At which pressure does the density of NaTlO2 (R-3m) reach 8.25 g/cm³, within 0.02 g/cm³? We answer this with PBEsol calculations in VASP. The setting can take the values 0, 1.5, 3 and 4.5 GPa, and runs at intermediate settings are not possible.

Starting from 0 GPa, the calculation returns 7.98 g/cm³. The current result is too low, and pressure raises the density. The search accordingly continues with 1.5 GPa and obtains 8.12 g/cm³. A linear estimate from the last two runs puts the target near 2.9 GPa. We run at 3 GPa, the closest available setting, and obtain 8.26 g/cm³. This is within the tolerance, so the search stops here.